### Search for a target substitution energy among phosphorus-doped crystals that contain sulfur

The aim was to find which of 13 phosphorus-doped crystals that contain sulfur has a substitution energy of 1.278 eV, within 0.070 eV. Candidates were calculated one after another using MACE-MPA-0 in MACE. The following table reports, for each candidate, the distance to the site's neighbours obtained in earlier calculations.

| candidate | crystal structure | defect | mean distance to neighbours (Å) |
|---|---|---|---|
| SrS | rock salt | P-doped, cell of 54 atoms | 2.9934 |
| CoS2 | Pa-3 | P-doped, cell of 24 atoms | 2.2407 |
| CaZrS3 | Pnma | P-doped, cell of 40 atoms | 2.5552 |
| Ta5AuS | F-43m | P-doped, cell of 28 atoms | 2.4857 |
| Zn2Cd3Se2S3 | Cm | P-doped, cell of 30 atoms | 2.3725 |
| MgCd3S4 | P2_1/m | P-doped, cell of 32 atoms | 2.6936 |
| Hg2TeS | R3m | P-doped, cell of 28 atoms | 2.5023 |
| NbSnS2 | P6_3/mmc | P-doped, cell of 32 atoms | 2.5032 |
| GeSnTeS | R3m | P-doped, cell of 28 atoms | 2.8013 |
| PtS | P4_2/mmc | P-doped, +1.5% biaxial strain in the (001) plane, cell of 32 atoms | 2.3207 |
| MnCd2S3 | P3m1 | P-doped, cell of 24 atoms | 2.4714 |
| Al2SeS | – | P-doped, sheet, cell of 36 atoms | 2.2881 |
| Zn2SeS | P-4m2 | P-doped, −0.8% biaxial strain in the (001) plane, cell of 32 atoms | 2.2936 |

Earlier results for phosphorus-doped crystals that contain sulfur show that those with a larger distance to the site's neighbours mostly have a higher substitution energy. This trend guides the choice of candidates.

The first calculation, for P-doped MgCd3S4, gave 1.649 eV.

To lower the result, the next candidate needed a smaller distance to the site's neighbours. P-doped CaZrS3, with 2.5552 Å, gave 1.974 eV.

For P-doped CaZrS3, the result went in the wrong direction. The distance to the site's neighbours alone therefore does not settle the outcome. Since the value was above the target, we chose a crystal with a smaller distance to the site's neighbours. The choice was P-doped Zn2Cd3Se2S3, at 2.3725 Å, which gave 1.295 eV.

It is therefore the crystal that was looked for. The search required three runs.